For MgS (P6_3mc), we search for the pressure that gives a density of 2.18 g/cm³ within 0.01 g/cm³, using PBEsol in VASP 6.6.1. A run is possible at 0, 1.5, 3, 4.5 and 6 GPa, and at no setting in between or beyond.

The search begins at 0 GPa, which gives 2.08 g/cm³. The value so far is too low. Since pressure raises the density, the search moves to 1.5 GPa, which gives 2.13 g/cm³. A linear estimate from the last two runs puts the target near 3.0 GPa. We run at 3 GPa, the closest setting available, and obtain 2.18 g/cm³. The result is close enough to the target, and no further run is needed.